This search concerns TaSiAs (P4/nmm): which thickness of a film with (100) faces brings its surface energy to 2.011 J/m², within 0.003 J/m²? Each run is a calculation with r2SCAN in GPAW 26.7.0. Runs may be made at 5.2, 7, 8.7 and 10.4 Å. No other settings are possible.

The search begins at 5.2 Å, with a result of 2.127 J/m². The first value, obtained at the extreme setting, exceeds the target. Only one side is left open, and the next run, with 8.7 Å, gives 2.018 J/m².

The direction was correct but the distance insufficient, so 10.4 Å is tried next. It yields 2.011 J/m². This is within the tolerance, and the search ends here.